The Debye temperature of crystals of four elements and how to select by it

Consider 11 crystals of four elements. Using PET-OMat-S in UPET 0.3.1, we calculate the Debye temperature candidate by candidate until one reaches 193.7 K within 20.0 K.

The table below lists, for each candidate, the mean nearest-neighbour distance obtained in earlier calculations.

| candidate | structure | mean nearest-neighbour distance (Å) |
|---|---|---|
| IrRuW2O8 | Cmm2 | 1.989 |
| ZnCd3Te2Se2 | P3m1 | 2.689 |
| Cd6Te3Se2S | C2/m | 2.881 |
| Mg4TeSe2S | Pm | 2.558 |
| NiPd2RuSi8 | Cm | 2.406 |
| Hf2Ti3CN4 | C2/m | 2.164 |
| Al4Ir2Ru2Mo | P3m1 | 2.509 |
| HfTa4NbC4 | C2/m | 2.198 |
| Sc2AlInN4 | C2/m | 2.173 |
| Ti2Ta2Al5Ni | P4mm | 2.731 |
| Nb2W2As3P5 | Cm | 2.500 |

Earlier results for crystals of four elements show that mean nearest-neighbour distance and Debye temperature mostly move in opposite directions, so that a larger mean nearest-neighbour distance tends to go with a smaller value of Debye temperature. We use this to guide the choice among the candidates. The first candidate is Sc2AlInN4, and its Debye temperature comes out as 675.9 K. The value lies above the target, so the next candidate should have a larger mean nearest-neighbour distance. We take Ti2Ta2Al5Ni, with 2.731 Å, and obtain 425.9 K. This is too high, so we turn to a crystal with a larger mean nearest-neighbour distance: Cd6Te3Se2S, whose mean nearest-neighbour distance is 2.881 Å. It gives 207.1 K. This crystal is therefore the one we were looking for.